At which pressure does the minimum direct gap of GaCuSeS (Cc) reach 0.936 eV, within 0.020 eV? Calculations with PBE in CP2K can answer this. The crystal structures were relaxed beforehand with a different method, PBEsol. Runs were possible at a fixed set of settings only. These were 0, 2, 4 and 8 GPa.

We start at 2 GPa. The result is 0.633 eV.

This falls short of the target. A single run cannot show the trend, so we test 8 GPa. It gives 0.933 eV.

The value is within the tolerance. No further runs are needed.